Which of 12 crystals that contain zirconium has a formation energy of -2.432 eV/atom, within 0.100 eV/atom? Candidates are calculated one at a time with PBEsol in VASP. The table lists the volume per atom for each candidate, taken from earlier calculations.

```
candidate   structure  volume per atom (Å³)
ZrSiGe2O8        C2/m                  9.76
Zr2Hf2CN3        Imm2                 11.80
SrSc2ZrO6       I-42m                 12.30
ZrTa2C3          Immm                 11.47
BaZrSe3      P6_3/mmc                 27.15
BaSr2Zr3O9     P4/mmm                 14.29
Zr3HfSi4S4       I4mm                 16.48
ZrNbO4           R-3m                 10.47
Zr3Au4Pb2       P-62m                 19.97
ZrNbPb2O6        P4mm                 13.86
ZrTiPd2Si4         Pm                 15.21
LuY3Zr4Hf8      P-6m2                 23.36
```

The choice is guided by earlier results for crystals that contain zirconium: a larger volume per atom there mostly comes with a higher formation energy. Zr2Hf2CN3 comes first and gives -1.769 eV/atom. Since the value is too high, the next candidate is ZrSiGe2O8, whose volume per atom is smaller (9.76 Å³). Result: -2.393 eV/atom. This crystal is the one sought, and the search ends.